**Searching crystals of three elements for a wanted formation energy**

We search 16 crystals of three elements for a formation energy of -2.45 eV/atom, within 0.10 eV/atom, calculating one candidate after another with PBEsol as implemented in the unnamed code.

From earlier calculations, we have the following values of mean nearest-neighbour distance for the candidates.

```
candidate  structure  mean nearest-neighbour distance (Å)
Th3HfPd12      P-3m1                                2.849
Ag4SO          P-43m                                2.090
Ti3Nb3Bi2        R32                                2.709
ThTi2O6         C2/m                                1.934
HfTi2N3       I4/mmm                                2.087
AlIn3O6           R3                                1.996
MgFeO2          R-3m                                2.094
HgGeSb2          R3m                                2.685
Sr2NF          Fd-3m                                2.598
Si3GeO8         P3m1                                1.616
SiC3O8            C2                                1.390
ZrCdO3           R3c                                2.086
Zn4Se3S        Pm-3m                                2.606
WTeO6            R-3                                1.902
Cu5RhMo2        Amm2                                2.542
GaIn3P4         Pmm2                                2.453
```

Among crystals of three elements, earlier results indicate that the mean nearest-neighbour distance and the formation energy tend to rise together. This is used to guide the choice.

1. Our first calculation, for Th3HfPd12, yields -0.92 eV/atom.
2. Since the result is above the target, the next candidate should have a smaller mean nearest-neighbour distance. We pick MgFeO2 (2.094 Å), which gives -1.81 eV/atom.
3. A linear estimate through the two most recent results gives a mean nearest-neighbour distance of about 1.551 Å. Of the candidates still available, Si3GeO8 lies nearest at 1.616 Å, and its result is -2.50 eV/atom.

This is the crystal we were looking for, so the search stops here.